**Search over isotropic strain for a prescribed pressure of CdTe (zinc blende)**

The question is at which isotropic strain the pressure of CdTe (zinc blende) equals 4.8 GPa, to within 0.4 GPa. It is answered by PBEsol calculations carried out in the unnamed code. Runs are available only at the following settings: -3, -2.5, -2, -1.5, -1, +0.5, +1, +1.5, +2, +2.5 and +3 %.

The first run is made at -2.5 % and gives 3.8 GPa. As compressing the lattice raises the pressure, a value that is too low indicates on which side to continue. The next run uses -3 % and yields 4.7 GPa. The search is terminated: the tolerance is satisfied after two runs.